At which strain along [100] under uniaxial stress does the band gap of SnPbSeS (Amm2) come to 1.085 eV, within 0.010 eV? Calculations with GLLB-SC in GPAW answer this. The calculations use crystal structures relaxed beforehand with another method, r2SCAN+rVV10. Runs are possible at -3, -2, -1 and 0 % only.

The search begins at 0 %, which yields 1.288 eV. The first result, from a setting at the end of the range, lies above the target. The remaining settings all lie on one side, and the search picks -1 % from them. This run returns 1.246 eV. Continuing the same way, the search tries -2 %, which yields 1.207 eV. The direction is right, the step too small. The next run, at -3 %, gives 1.090 eV. This result is close enough to 1.085 eV, and the search ends after four runs.

The following table gives all runs in the order in which they were made.

```
strain (%)  band gap (eV)
0                   1.288
-1                  1.246
-2                  1.207
-3                  1.090
```